Finding the share of Zr replaced by Ti that gives ZrC (rock salt) a chosen Drude plasma energy

Aim of this experiment: find the share of Zr replaced by Ti that brings the Drude plasma energy of ZrC (rock salt) to 3.231 eV (tolerance 0.020 eV). Method: PBE, as implemented in VASP 6.6.1. The runs can only be carried out at the following settings: 0, 33.3, 66.7 and 100 %.

We start at 66.7 % and obtain 3.313 eV.

Too high. To learn the direction, we make a second run at 100 %, which yields 3.600 eV.

Since the result moved away from the target, we switch sides and run at 33.3 %, which yields 3.228 eV.

The result is within the tolerance, which completes the search. In total we made three runs.